Screening films that contain aluminium for a target ionisation energy

We are looking for a crystal with an ionisation energy of 5.68 eV, give or take 0.06 eV, among 9 films that contain aluminium. Each candidate is calculated in turn with PBEsol+D3(BJ), using SIESTA 5.4.2. These runs used structures relaxed previously with PBE. The band gap of each candidate is known from earlier calculations:

```
candidate	crystal structure	film	band gap (eV)
LiAlO2(11-20)	R-3m	4.2 Å	2.478
AlAs(110)	zinc blende	4.1 Å	1.965
AlInAs2(11-20)	R3m	6.3 Å	0.482
Al2O3(0001)	R-3c	6.6 Å	4.995
AlInCdO4(11-20)	R3m	6.7 Å	1.184
AlInHgO4(11-20)	R3m	5.0 Å	1.642
Al3Ga2Sb4As(11-20)	R3m	4.3 Å	1.427
Al3GaAs3P(010)	Cm	10.0 Å	0.805
AlN(10-10)	wurtzite	10.8 Å	2.678
```

For films that contain aluminium, earlier data show a higher ionisation energy mostly accompanying a larger band gap. That trend informs which candidate comes next.

1. We begin with Al2O3(0001). Its ionisation energy is calculated as 6.99 eV.
2. Above target, hence a candidate with a smaller band gap: LiAlO2(11-20), with 2.478 eV, giving 5.32 eV.
3. On a straight line through the last two results, the target would lie at a band gap of roughly 3.021 eV. Among the remaining candidates AlN(10-10) comes closest, with 2.678 eV. It gives 5.69 eV.

That matches the target of 5.68 eV. Search closed after three runs.